# Density of Ba3Nb2O8 (R-3m) as a function of strain along [1-100] under uniaxial stress

This section determines the strain along [1-100] under uniaxial stress at which Ba3Nb2O8 (R-3m) has a density of 5.25 g/cm³, within 0.01 g/cm³, using r2SCAN in VASP. Calculations can only be run at 0, +1.5, +3 and +4.5 %.

With the first setting, 0 %, the value is 5.32 g/cm³. Because stretching a crystal usually lowers its density, a value that is too high calls for a move toward +1.5 %. The run there gives 5.29 g/cm³. Drawing a straight line through the last two results puts the target near +3.5 %, so the next run is at +3 %. It gives 5.25 g/cm³. With this, the search is complete after three runs.